This page records a search among 9 crystals that contain aluminium for a band gap of 6.7 eV, within 0.2 eV. Each candidate is calculated in turn with G0W0@PBE in VASP. The crystal structures had been relaxed with LDA before these calculations. The mean atomic mass is already known for each candidate and is listed below.

| candidate | mean atomic mass (u) |
|---|---|
| LaYAl2O6 (R32) | 37.8 |
| AlGa2As3 (P3m1) | 65.2 |
| AlGa3P4 (P-43m) | 45.0 |
| GaAlSb2 (P3m1) | 85.1 |
| Al2AsP (Pmn2_1) | 40.0 |
| GaAlP2 (P3m1) | 39.7 |
| Sc2AlBiO6 (R3) | 42.2 |
| ScAlO3 (R-3) | 24.0 |
| YAlO3 (R-3) | 32.8 |

Previous calculations on crystals that contain aluminium mostly show a smaller band gap for those with a higher mean atomic mass. The search was guided accordingly.

For Sc2AlBiO6, the first candidate, a band gap of 4.1 eV is calculated. The value lies below the target, and a candidate with a lower mean atomic mass is taken: ScAlO3 (24.0 u), which gives 7.2 eV. The linear estimate from the last two results is a mean atomic mass of about 26.9 u. The remaining candidate nearest to that is YAlO3, at 32.8 u, and it gave 6.7 eV. With this, the sought crystal is found, and no further candidates were calculated.